For MnTe (NiAs type), the shear strain between [0001] and [1-100] is to be found at which the mean nearest-neighbour distance equals 2.7598 Å to within 0.0020 Å. The question is answered by calculations with PBEsol, using VASP. No settings other than 0, +0.75, +1.5 and +2.25 % were considered in the calculations.

The first run, at 0 %, gives 2.7813 Å. A value that was too high was obtained in the first run, which used one of the two extreme settings. The remaining candidates all lay on one side, and +1.5 % was taken next. The result was 2.7646 Å. By a linear estimate from the last two runs, the target lies at about +1.93 %. The run is made at the nearest available setting, +2.25 %, and gives 2.7564 Å. No setting met the tolerance. The target 2.7598 Å lies between the results for the neighbouring settings +1.5 % and +2.25 %, but neither result falls within the tolerance. The closest result, 2.7564 Å, was obtained with +2.25 %. A linear interpolation between the two results reaches the target at about +1.94 %.